## Targeting a prescribed volume per atom of BiSb3Te6 (R3m) via the biaxial strain in the (0001) plane

Calculations with LDA (SIESTA) are used to find the biaxial strain in the (0001) plane that brings the volume per atom of BiSb3Te6 (R3m) to 31.729 Å³, within 0.030 Å³. Calculations are available only at the following settings: -1, -0.5, 0, +0.5 and +1 %.

The first run, at 0 %, gives 31.424 Å³.

The current value is too low. Since stretching a crystal usually gives it more volume, the next run uses +1 % and gives 31.712 Å³.

As this is within tolerance of the target value, no further runs are needed.